### Searching crystals of space group P2_1/m for a chosen volume per atom

Here are 12 crystals of space group P2_1/m. We want one whose volume per atom comes to 17.32 Å³, within 0.20 Å³. Candidates are calculated one after another with PBEsol in the unnamed code.

Each candidate comes with a known mean atomic mass:

| candidate | mean atomic mass (u) |
|---|---|
| SbPO4 | 36 |
| HfVS4 | 60 |
| GeSn2As4 | 87 |
| Al2Cu | 39 |
| MgGeO2 | 32 |
| BaTiO3 | 47 |
| Y2Si2O7 | 31 |
| La2Si2O7 | 41 |
| NbMo | 94 |
| YGa2N3 | 45 |
| Pd4SiGe3 | 84 |
| Sc2Si2O7 | 23 |

Earlier results for crystals of space group P2_1/m show a pattern. Those with a higher mean atomic mass mostly have a larger volume per atom. That helps steer the search.

First up is Sc2Si2O7, with a result of 11.13 Å³. This is below the target. A candidate with a higher mean atomic mass should help, and BaTiO3 has one, at 47 u. Its result is 17.46 Å³. That result is close enough to the target of 17.32 Å³. The search ends with this crystal.